The task is to determine at which biaxial strain in the (100) plane the density of Al2Ga6P7N (Pm) comes to 3.70 g/cm³ within 0.01 g/cm³. Each run is a PBE calculation in Quantum ESPRESSO. Runs are available only at -1.6, -0.8, 0, +0.8 and +1.6 %, and no intermediate settings may be used.

A first calculation at -0.8 % yields 3.78 g/cm³.

At this stage the value is too high. It is known that stretching a crystal usually lowers its density, and so the setting +0.8 % should bring the value closer to the target. The run gives 3.70 g/cm³.

This falls within the tolerance, and with it the search ends after two runs in all.